# Matching a target minimum optical phonon frequency within a set of crystals of space group Pmm2 that contain nitrogen

Suppose we need a crystal with a minimum optical phonon frequency of 177.66 cm⁻¹, within 6.00 cm⁻¹, and we have 9 crystals of space group Pmm2 that contain nitrogen to choose from. The minimum optical phonon frequency is calculated with PET-OMat-S in UPET, one candidate at a time.

The table below lists the bulk modulus of all candidates, taken from calculations done earlier.

| candidate | bulk modulus (GPa) |
|---|---|
| Hf3V5N8 | 271.51 |
| ZrNb3N4 | 296.05 |
| NbMoN2 | 340.71 |
| TiTa2NbN4 | 310.28 |
| Hf3Ta5N8 | 318.49 |
| VMoN2 | 355.88 |
| VWN2 | 354.88 |
| TaNb3As2N2 | 219.04 |
| VCrN2 | 380.59 |

A helpful pattern comes from earlier results for crystals of space group Pmm2 that contain nitrogen: when the bulk modulus is higher, the minimum optical phonon frequency is mostly higher too. We use this to decide where to look.

To get started, we calculate ZrNb3N4 and obtain 166.08 cm⁻¹.

The result is too low. Following our rule, we turn to TiTa2NbN4, which has a higher bulk modulus of 310.28 GPa, and obtain 179.50 cm⁻¹.

With this result we have found the crystal we were after, and no further calculations are needed. In total, the search for 177.66 cm⁻¹ took two runs.